We want the pressure at which LiVSe2 (R-3m) has a volume per atom of 16.91 Å³, give or take 0.10 Å³. I used PBEsol in the unnamed code to find it. I can only run it at 0, 2, 4 and 6 GPa.

The first run, at 4 GPa, gives 16.72 Å³. Right now the value is too low. Since pressure lowers the volume per atom, I moved to 2 GPa. The value there is 17.22 Å³. The target of 16.91 Å³ lies between the results for 2 GPa and 4 GPa. These two are neighbouring settings. Neither result is within the tolerance. The closer one is 4 GPa, with 16.72 Å³. A straight line between the two results would reach the target at about 3.2 GPa.